We sought the biaxial strain in the (001) plane at which the density of Cd2Rh (P4/mmm) reaches 8.95 g/cm³, within 0.01 g/cm³, using WC calculations in SIESTA 5.4.2. Runs are available at -0.8, 0, +0.8 and +1.6 % and at no other settings.

The first run, at +0.8 %, gives 8.80 g/cm³. Given that stretching a crystal usually lowers its density, and that the value found so far is too low, the search continues at −0.8 %. The result there is 8.95 g/cm³. This meets the target within the tolerance, and the search is therefore complete.